This search seeks the share of Cu replaced by Ag for which Cu2O (Pn-3m) has a density of 6.303 g/cm³, with a tolerance of 0.040 g/cm³. Each run is a MACE-MPA-0 calculation performed in MACE. Calculations are available only at the following settings: 0, 25, 50, 75 and 100 %.

The initial setting is 75 %. This gives 6.731 g/cm³. The result lies above the target. To establish which way to proceed, the calculation is repeated at 100 %, with the result 6.815 g/cm³. Since the last change led away from the target, 50 %, on the other side, is tried next and gives 6.580 g/cm³. The last step brought the value closer but fell short, so the setting is advanced to 0 %. The result is 6.012 g/cm³. A straight line through the last two results reaches the target at about 26 %. The nearest available setting, 25 %, gives 6.291 g/cm³. This agrees with the target of 6.303 g/cm³ within the tolerance, and the search ends after five runs.